### Search over share of Te replaced by Se for a wanted density of states near the Fermi level of Sb2AsTe2 (C2/m)

Which share of Te replaced by Se gives Sb2AsTe2 (C2/m) a density of states near the Fermi level of 0.107 states/eV per atom within 0.010 states/eV per atom? Runs with r2SCAN+D3(BJ) in VASP answer this. The available settings are limited to 0, 25, 50 and 75 %.

At 0 % the value is 0.191 states/eV per atom.
With the value from the extreme setting too high, the search moves inward to 50 %, which gives 0.147 states/eV per atom.
A straight line through the last two runs reaches the target at about 95 %. The nearest available setting, 75 %, gives 0.081 states/eV per atom.
Search ended without a match. Results for the adjacent settings 50 % and 75 % enclose 0.107 states/eV per atom but are outside tolerance. 75 % comes closest with 0.081 states/eV per atom, and a straight line between the two crosses the target near 65 %.